Among 15 crystals of three elements, we look for one whose electronic permittivity comes to 4.266, allowing 0.200 either way. We calculate the electronic permittivity with PBE in VASP 6.6.1, one crystal at a time. For each candidate, the minimum direct gap is already known from earlier calculations. The table that follows lists them.

| candidate | structure | minimum direct gap (eV) |
|---|---|---|
| Hf3TiO8 | P-43m | 3.43 |
| MgZrO3 | R3c | 4.73 |
| GaAl3N4 | P-43m | 3.32 |
| B2PN | R3m | 1.35 |
| NbAlO4 | P-4m2 | 2.19 |
| HfTiO4 | P-4m2 | 2.39 |
| CsCaBr3 | P6_3/mmc | 4.20 |
| LiAg3Cl4 | P-43m | 1.96 |
| MgZnS2 | P-4m2 | 2.55 |
| Cs2TeCl6 | Fm-3m | 2.91 |
| Tl2IBr | P4/mmm | 1.98 |
| K2SiF6 | Fm-3m | 7.20 |
| CaBi2O4 | Imma | 1.86 |
| Si3SnO8 | C2/m | 3.05 |
| AlGaO3 | R32 | 3.86 |

Among crystals of three elements, a larger minimum direct gap mostly goes together with a lower electronic permittivity, as earlier results show. This gives us a useful hint for choosing the next candidate.

We start with CaBi2O4, whose electronic permittivity comes out as 6.089. The result is above the target. Moving to a larger minimum direct gap leads to Hf3TiO8, whose minimum direct gap is 3.43 eV. The calculation gives 5.460. To bring the value down, a crystal with a larger minimum direct gap is needed. MgZrO3, with a minimum direct gap of 4.73 eV, gives 4.297. Because this result is within the tolerance, this crystal is the one we were looking for.